At which biaxial strain in the (0001) plane does the volume per atom of Ni3TeO6 (R3) reach 10.87 Å³, within 0.03 Å³? Calculations with SevenNet-0 in SevenNet answer this question. Runs are restricted to -2, -1, 0, +1 and +2 %, and no intermediate settings can be computed.

With the first setting, +2 %, the value is 11.00 Å³. Because stretching a crystal usually gives it more volume, a value that is too high calls for a move toward 0 %. The run there gives 10.74 Å³. A straight line through the last two runs reaches the target at about +1.0 %. The nearest available setting is +1 %, which gives 10.87 Å³. With this, the search is complete after three runs.